Using PBE in the unnamed code, we determine at which biaxial strain in the (0001) plane the density of Fe3Co4Ni2Si3 (P-3m1) comes to 7.575 g/cm³, within 0.020 g/cm³. The data set covers the settings -2, -1, 0, +1 and +2 % and no others.

At 0 %, the starting point, the result is 7.506 g/cm³. The value so far is too low. Since stretching a crystal usually lowers its density, the next setting to try is -2 %, which gives 7.667 g/cm³.

Drawing a straight line through the last two points gives about -0.9 % for the target. The nearest setting we can use is -1 %. It gives 7.586 g/cm³. This meets the target within the tolerance, and the search stops after three runs.